This section determines the pressure for which the effective electron mass of AlB3N4 (Imm2) is 0.735 mₑ within 0.010 mₑ. All runs use r2SCAN+D3(BJ)-ATM in the unnamed plane-wave code. Runs are available at 0, 2, 4 and 6 GPa and at no intermediate or further settings.

Starting at 4 GPa, the calculated value is 0.549 mₑ. The value is below the target, and the direction of change is not yet known, so a second run is done at 0 GPa, giving 0.739 mₑ.

The result is within the tolerance, which ends the search. In total, two runs were needed. Interpolated between the calculated points, the setting for exactly 0.735 mₑ is about 0.08 GPa.